At which pressure does the lattice parameter c of MgZnO2 (P-6m2) reach 4.1875 Å, within 0.0020 Å? We answer this with rigid-ion Morse calculations in LAMMPS. Calculations are available only at 0, 1.5, 3 and 4.5 GPa.

At 0 GPa, the initial calculation yields 4.2011 Å. 1.5 GPa is chosen next because the value is too high and pressure usually shortens the lattice parameters. This run gives 4.1874 Å. With 4.1874 Å at 1.5 GPa, the target is reached. In total, two runs were needed.